Calculations with r2SCAN+D3(BJ)-ATM in the unnamed plane-wave code were used to establish at which shear strain between [110] and [001] the band gap of SrTiO3 (cubic perovskite) comes to 2.25 eV, with a tolerance of 0.01 eV. The runs are restricted to the settings 0, +1.12, +2.25 and +3.38 %.

The first run, at 0 %, gave 2.28 eV. The first run was made at the extreme end of the available settings, and its result was too high. Only settings on one side therefore remain, and +2.25 % was taken next. It gave 2.22 eV. A linear estimate from the last two results places the target near +1.1 %. The closest available setting is +1.12 %, which gave 2.25 eV. The target of 2.25 eV is thereby met within the tolerance, and the search was stopped.